### Searching among crystals that contain caesium for a prescribed band gap

Among 14 crystals that contain caesium, a crystal with a band gap of 4.14 eV within 0.20 eV is sought. The candidates are calculated one after another with HSE06@PBE in GPAW 26.7.0. The geometries used here had been obtained beforehand by relaxation with r2SCAN. The mean atomic mass is already known for each candidate and is listed in the following table.

\begin{tabular}{lr}
\hline
candidate & mean atomic mass (u) \\
\hline
CsKHfH6O6 (R3) & 30.17 \\
Cs2TeI4Cl2 (I4/mmm) & 107.99 \\
CsIO3 (R3m) & 61.56 \\
Cs2GeF6 (Fm-3m) & 50.27 \\
CsLi3S2 (P-3m1) & 36.31 \\
CsMo2BiO8 (P-3m1) & 55.15 \\
CsKCl2 (Cmcm) & 60.73 \\
CsRb3Na2O6 (Pmm2) & 44.27 \\
CsPt2S3 (R-3m) & 103.21 \\
CsCdBrCl2 (P4/mmm) & 79.22 \\
Cs2AgAuO2 (C2/m) & 100.44 \\
Cs2TaNbO6 (Fm-3m) & 63.57 \\
CsRbPt3S4 (Cmcm) & 103.54 \\
CsCdCl3 (cubic perovskite) & 70.33 \\
\hline
\end{tabular}

Earlier results for crystals that contain caesium show that those with a higher mean atomic mass mostly have a smaller band gap. This trend was used to guide the choice of candidates.

The first crystal examined is CsPt2S3, and its band gap is 2.20 eV.

To raise the result, a crystal with a lower mean atomic mass is selected: CsCdBrCl2 (79.22 u). Its calculation yields 2.41 eV.

This result is too low, so a crystal with a lower mean atomic mass is taken next: CsMo2BiO8, with a mean atomic mass of 55.15 u. It gives 4.88 eV.

The last two results, joined by a straight line, indicate a mean atomic mass of approximately 62.36 u. The candidate closest to this, CsIO3 (61.56 u), gives 4.18 eV.

This crystal meets the target within the tolerance and is thus the one being looked for.